This entry searches 9 crystals of space group Fmm2 for an effective electron mass of 0.31 mₑ, allowing a deviation of 0.02 mₑ. Each candidate is calculated separately with PBE+D3(BJ) in VASP. The table below gives, for each candidate, the band gap obtained in earlier calculations.

| candidate | band gap (eV) |
|---|---|
| AlB7N8 | 3.61 |
| ZnSn3O4 | 1.19 |
| ZnAl2P2I2 | 0.77 |
| AlB6N7 | 3.21 |
| InB6N7 | 2.95 |
| AlB4N5 | 2.65 |
| Zr2TiSnN4Cl4 | 1.32 |
| ScB6N7 | 1.74 |
| AlB7P8 | 0.42 |

The selection is guided by a trend found earlier for crystals of space group Fmm2: those with a larger band gap tend to have a larger effective electron mass. Starting with InB6N7, one obtains an effective electron mass of 0.53 mₑ. The value lies above the target. The search therefore turns to ScB6N7, whose band gap of 1.74 eV is smaller, and obtains 0.72 mₑ. The outcome for ScB6N7 departs from what the band gap would suggest, moving away from the target. With this in mind, the search is continued. As the result exceeds the target, the next candidate should have a smaller band gap. AlB7P8, with 0.42 eV, gives 0.27 mₑ. A straight line through the preceding two results points to a band gap of about 0.54 eV. The candidate nearest this value is ZnAl2P2I2 (0.77 eV), for which 0.33 mₑ is obtained. Its value lies within the tolerance, and this crystal is accordingly the one that was sought. The search required four runs.